Which of these 15 films that contain phosphorus reaches a work function of 3.866 eV, to within 0.070 eV? To find out, we run PBE calculations in Quantum ESPRESSO 7.5, one crystal after another. Earlier calculations give the mean nearest-neighbour distance of all candidates, collected in the following table.

| candidate | crystal structure | film | mean nearest-neighbour distance (Å) |
|---|---|---|---|
| Ir2P(111) | – | 10 Å, Ir at the surface | 2.39 |
| Sc3PSe2(110) | – | 12 Å, P at the surface | 2.64 |
| W3P2C(100) | – | 9 Å, C at the surface | 2.31 |
| AlIn4P5(100) | I-4 | 4.6 Å | 2.46 |
| LiNi2AgP2(100) | – | 8 Å, Ag at the surface | 2.31 |
| AlP(0001) | R-3m | 13.2 Å | 2.36 |
| B3PN2(010) | Cm | 8.0 Å | 1.48 |
| LaNi2P2(100) | I4/mmm | 4.0 Å | 2.35 |
| YScPb2P2S2(110) | – | 12 Å, Sc at the surface | 2.74 |
| NbP(110) | I4_1md | 5.9 Å | 2.47 |
| WP(100) | Pnma | 8.6 Å | 2.45 |
| TaVP2(010) | Imm2 | 9.9 Å | 2.41 |
| WP2(010) | Cmc2_1 | 5.6 Å | 2.32 |
| BeGeAsP(11-20) | R3m | 5.7 Å | 2.23 |
| Mn3SbP2(001) | – | 9 Å, Sb at the surface | 2.35 |

Among films that contain phosphorus, a larger mean nearest-neighbour distance has mostly gone with a smaller work function in earlier results, and the search uses this to choose candidates.

To begin, we calculate Sc3PSe2(110) and obtain 3.717 eV.

That is too low, so we move to a crystal with a smaller mean nearest-neighbour distance: NbP(110), at 2.47 Å. It gives 3.832 eV.

Since the value is within the tolerance, this is the crystal the search was meant to find.